Which of these 11 crystals of space group P4/mmm that contain fluorine reaches a density of states near the Fermi level of 0.56 states/eV per atom, to within 0.02 states/eV per atom? To find out, we run PBE calculations in CP2K 2026.2, one crystal after another.

The table below lists the volume per atom of each candidate, taken from earlier calculations.

| candidate | volume per atom (Å³) |
|---|---|
| RbWAs2F | 22.20 |
| NbSeF2 | 21.23 |
| CsWN2F | 15.10 |
| NbTeF2 | 23.14 |
| KWN2F | 13.35 |
| NbSF2 | 20.05 |
| RbWN2F | 14.01 |
| NbOF2 | 16.52 |
| InH2F | 15.83 |
| GaH2F | 11.85 |
| TlH2F | 17.27 |

The search draws on a trend seen in earlier results for crystals of space group P4/mmm that contain fluorine: a larger volume per atom mostly comes with a higher density of states near the Fermi level. To begin, we calculate CsWN2F and obtain 0.41 states/eV per atom. Since we fell short, the next choice is TlH2F, with a larger volume per atom of 17.27 Å³. Its result is 0.10 states/eV per atom. For TlH2F, the value went the wrong way despite the rule of thumb. The volume per atom does not tell the whole story. Since we fell short, the next choice is NbTeF2, with a larger volume per atom of 23.14 Å³. Its result is 0.61 states/eV per atom. A linear estimate from the last two results points to a volume per atom of roughly 22.56 Å³. We take RbWAs2F, at 22.20 Å³ the nearest one left, and obtain 0.57 states/eV per atom. This crystal meets the target within the tolerance. The search took four runs in total.